Which of 14 crystals that contain iridium has a formation energy of -0.47 eV/atom, within 0.04 eV/atom, is examined here with SCAN in VASP 6.6.1, the formation energy being calculated for one candidate at a time. Known values of the mean atomic mass for the candidates are collected in the following table.

```
candidate	mean atomic mass (u)
NbIr3 (Cu3Au type)	167
TaCuIr2 (P4/mmm)	157
LuIr3B2 (P6/mmm)	129
RhIr (R-3m)	148
LiAl2Ir (Heusler)	63
Al3NiIrRu (P3m1)	72
TaIr3 (Cu3Au type)	189
VIr3 (Cu3Au type)	157
AuIr (CsCl type)	195
Ti2Al2Cu2PtIr (P-4m2)	83
NbIr3 (P6_3/mmc)	167
SrGa2Ir3 (P6/mmm)	134
ZrIr3 (Cu3Au type)	167
IrO2 (rutile)	75
```

For crystals that contain iridium, it is known from earlier results that the formation energy is mostly higher where the mean atomic mass is higher. This relation served as a guide in the search. A value of -0.91 eV/atom is found for the first candidate, LiAl2Ir. This result is too low, so a crystal with a higher mean atomic mass is taken next: LuIr3B2, with a mean atomic mass of 129 u. It gives -0.79 eV/atom. To raise the result, a crystal with a higher mean atomic mass is selected: TaCuIr2 (157 u). Its calculation yields -0.48 eV/atom. This crystal is therefore the one that was sought, and the search was concluded after three runs.